Finding the biaxial strain in the (100) plane that gives SiSnC2 (P-4m2) a target density

We run VASP with PBEsol at several values of the biaxial strain in the (100) plane until the density of SiSnC2 (P-4m2) lies within 0.009 g/cm³ of 5.593 g/cm³. Runs are possible only at -1, -0.5, 0, +0.5 and +1 %, and the search therefore stays within this set.

Starting at +0.5 %, we find 5.461 g/cm³. The current value is too low. Since stretching a crystal usually lowers its density, the search moves to −0.5 %, which gives 5.548 g/cm³. A linear estimate from the last two runs places the target near −1.02 %. We run at −1 %, the closest setting available, and obtain 5.592 g/cm³. With this result inside the tolerance around the target of 5.593 g/cm³, the search concludes after three runs.

We collect every run from the steps above in the following table, in the order of execution.

```
strain (%)	density (g/cm³)
0.5	5.461
-0.5	5.548
-1	5.592
```